Dependence of the mean nearest-neighbour distance of Rb2HfCdSe4 (P-6m2) on the biaxial strain in the (0001) plane and choice of a working point

The question here is which biaxial strain in the (0001) plane gives Rb2HfCdSe4 (P-6m2) a mean nearest-neighbour distance of 2.7699 Å, to within 0.0010 Å. Calculations with PBE, run in VASP 6.6.1, are used to answer it. Calculations are available only at the following settings: -0.75, 0, +0.75 and +1.5 %.

At 0 %, the starting point, the calculation gives 2.7780 Å. The value so far is too high. Since stretching a crystal usually moves its atoms apart, the next run moves to -0.75 %, which gives 2.7701 Å. That is within the tolerance, and no further run is needed.